Target: a lattice thermal conductivity at 300 K of 45.7 W/(m K) ± 0.2 W/(m K) for GeO2 (rutile), by adjusting the strain along [001] under uniaxial stress. Calculations: PBEsol, GPAW 26.7.0. Runs are restricted to -3, -2, -1 and 0 %, and no other settings can be requested.

A first run at 0 % yields 44.1 W/(m K). -1 % is tried next and gives 45.7 W/(m K). It was the only direction left, because the first run used an extreme setting and its value was too low. This matches the target of 45.7 W/(m K) within tolerance. The search stops after two runs.